### TaNbAsP (Imm2): the strain along [100] under uniaxial stress that gives the wanted uniaxial stress

At which strain along [100] under uniaxial stress does the uniaxial stress of TaNbAsP (Imm2) come to -3.923 GPa, within 0.700 GPa? This is determined with PBEsol in GPAW. No settings other than -3, -1.5, +1.5 and +3 % were considered in the runs.

At +3 %, the first run yields 6.940 GPa. It is known that more stretching needs more tensile stress. As the current value is too high, -1.5 % is run next and gives -3.666 GPa. The target is thus met within the tolerance after two runs.